A minimum direct gap of 2.51 eV, within 0.20 eV, is sought among 11 crystals of space group R3m. The minimum direct gap of each candidate is obtained separately from a G0W0@PBE calculation in ABINIT. The crystal structures used here had been relaxed beforehand with PBEsol. The following table lists the candidates with the mean atomic mass of each, taken as known.

```
candidate	mean atomic mass (u)
CaTiO3	27.2
KBrO3	33.4
CsGeCl3	62.4
MgTiO3	24.0
RbGeI3	107.8
Si3Sn	50.7
PbTiO3	60.6
CsGeI3	117.2
SrTiO3	36.7
KClO3	24.5
KNbO3	36.0
```

For crystals of space group R3m, earlier calculations indicate that where the mean atomic mass is higher, the minimum direct gap is mostly smaller. This trend steers the search.

Starting with KClO3, the calculation gives 8.50 eV. The value is too high, which points to a higher mean atomic mass. The next choice, RbGeI3 at 107.8 u, yields 0.70 eV. Since the result lies below the target, the next candidate should have a lower mean atomic mass. The crystal CsGeCl3, with 62.4 u, gives 2.51 eV. This meets the target of 2.51 eV within the tolerance, so this crystal is the match, after three runs.